Using VASP with PBEsol, we locate the biaxial strain in the (0001) plane at which ZrHfAl4C5 (R3m) reaches a density of 5.590 g/cm³ to within 0.020 g/cm³. The available settings are limited to -2.4, -1.2, 0, +1.2 and +2.4 %.

The first run, at -2.4 %, gives 5.816 g/cm³. So far the result is too high. From physics, stretching a crystal usually lowers its density. This points to 0 %, and the run gives 5.602 g/cm³. This value is within the tolerance, which ends the search.